## Finding the biaxial strain in the (11-20) plane that gives GaInAsN (P3m1) its target volume per atom

At which biaxial strain in the (11-20) plane does the volume per atom of GaInAsN (P3m1) come to 18.74 Å³, within 0.02 Å³? We answer this with PBEsol runs in VASP 6.6.1. The only settings we can calculate are -1, -0.5, 0, +0.5 and +1 %.

We start at -1 % and get 18.64 Å³. So far the value is too low, and stretching a crystal usually gives it more volume. This points to 0 % as the next setting. It gives 18.85 Å³.

A straight line through the last two runs reaches the target at about -0.52 %. The nearest available setting is -0.5 %, and it gives 18.74 Å³. That lies close enough to 18.74 Å³, and the search ends after three runs.